**Locating a prescribed minimum direct gap among crystals that contain germanium**

Which of 14 crystals that contain germanium has a minimum direct gap of 2.683 eV, to within 0.100 eV? To answer this, candidates are calculated one after another with WC, using FLEUR. All calculations start from structures that had previously been relaxed with PBE.

Each candidate's mean atomic mass, known beforehand, is given in the following table.

```json
[
  {"candidate": "Ge3SnO8", "structure": "Cmmm", "mean atomic mass (u)": 38.72},
  {"candidate": "SiGeO4", "structure": "Cmmm", "mean atomic mass (u)": 27.45},
  {"candidate": "SiGe", "structure": "Cm", "mean atomic mass (u)": 50.36},
  {"candidate": "HfGeO3", "structure": "Amm2", "mean atomic mass (u)": 59.82},
  {"candidate": "RbGeIBr2", "structure": "P4/mmm", "mean atomic mass (u)": 88.96},
  {"candidate": "TiGeO4", "structure": "Pmmm", "mean atomic mass (u)": 30.75},
  {"candidate": "TiGe", "structure": "zinc blende", "mean atomic mass (u)": 60.25},
  {"candidate": "SrGaGeH", "structure": "P3m1", "mean atomic mass (u)": 57.75},
  {"candidate": "ZnGeN2", "structure": "R-3m", "mean atomic mass (u)": 41.51},
  {"candidate": "Si3GeO8", "structure": "P2/m", "mean atomic mass (u)": 23.74},
  {"candidate": "SiGeSn2O8", "structure": "Immm", "mean atomic mass (u)": 38.84},
  {"candidate": "Si5Ge", "structure": "P3m1", "mean atomic mass (u)": 35.51},
  {"candidate": "Ge2PbTe3", "structure": "P-3m1", "mean atomic mass (u)": 122.54},
  {"candidate": "TiGeO4", "structure": "Cmmm", "mean atomic mass (u)": 30.75}
]
```

For crystals that contain germanium, a higher mean atomic mass has mostly been accompanied by a smaller minimum direct gap in earlier results. This relation is used to direct the search.

The first candidate is SiGeSn2O8, whose minimum direct gap comes out as 1.057 eV. The last result is too low, so a crystal with a lower mean atomic mass was taken next: Si3GeO8, with a mean atomic mass of 23.74 u. It gave 3.473 eV. From a linear estimate through the last two points, a mean atomic mass of about 28.68 u is expected to meet the target. SiGeO4, with 27.45 u, lies closest, and it gave 2.648 eV. The result matches the target of 2.683 eV, so this is the crystal that was looked for.